At which biaxial strain in the (010) plane does the density of AlCu (P-1) reach 5.437 g/cm³, to within 0.009 g/cm³? Calculations with r2SCAN in VASP 6.6.1 are used to find out. The choice of settings is limited to 0, +0.8, +1.6 and +2.4 %, and no further values can be calculated.

At 0 %, the starting point, the result is 5.499 g/cm³.

So far the result is too high. Given that stretching a crystal usually lowers its density, the setting on the side indicated is +0.8 %, and it yields 5.439 g/cm³.

The result falls within the tolerance, so no further runs are needed. In all, two runs were made.